### Tuning the effective hole mass of AlH3 (R-3c) through the pressure

The aim of this part is to find the pressure at which the effective hole mass of AlH3 (R-3c) reaches 0.75 mₑ, to within 0.02 mₑ, using r2SCAN calculations in GPAW 26.7.0. Only the settings 5, 10, 15 and 20 GPa were available for the runs.

I started with a run at 5 GPa, which gives 1.10 mₑ. Run one used an end setting and came out too high. That leaves settings on one side only. Next is 10 GPa, which gives 1.01 mₑ.

The last two runs give a straight line that meets the target at roughly 24.4 GPa, and the run at the closest available setting, 20 GPa, gives 0.74 mₑ. This meets the target of 0.75 mₑ within the tolerance, which brought the search to an end.